The search covers 16 crystals of space group P6_3/mmc for an electronic permittivity of 3.40 ± 0.10. Each candidate is calculated separately with PBEsol in VASP. Earlier calculations provide the following minimum direct gaps for the candidates.

| candidate | minimum direct gap (eV) |
|---|---|
| SrO | 2.565 |
| K3Mo2BrO7 | 3.116 |
| LiAlS2 | 2.304 |
| K3Mo2IO7 | 2.809 |
| CsLiS | 2.299 |
| Cs2S | 2.322 |
| LaLuO3 | 3.175 |
| CsCaBr3 | 4.101 |
| RbCdBr3 | 2.683 |
| K3Mo2ClO7 | 3.317 |
| AlAgS2 | 1.855 |
| AgBiO2 | 1.589 |
| AlCuO2 | 2.521 |
| CuScO2 | 2.345 |
| CsMgBr3 | 4.085 |
| AlInO3 | 2.595 |

Earlier results for crystals of space group P6_3/mmc show that those with a larger minimum direct gap mostly have a lower electronic permittivity. This guides the choice of the next candidate.

The first candidate is CsCaBr3, with an electronic permittivity of 3.05. The value is too low. K3Mo2ClO7, whose minimum direct gap is smaller at 3.317 eV, gives 2.97. K3Mo2ClO7 shifted the value the wrong way. Minimum direct gap does not account for everything here. K3Mo2BrO7 follows, chosen for its smaller minimum direct gap of 3.116 eV. Result: 3.05. A straight line through the last two results puts the target at a minimum direct gap of about 2.237 eV. Closest among those left is CsLiS (2.299 eV), which gives 4.04. The last two results, joined by a straight line, point to a minimum direct gap of about 2.827 eV. Next is K3Mo2IO7 (2.809 eV): 3.15. Linear estimate: minimum direct gap near 2.666 eV. The nearest remaining candidate, RbCdBr3 at 2.683 eV, gives 3.48. The result lies within the tolerance, so the search stops at this crystal.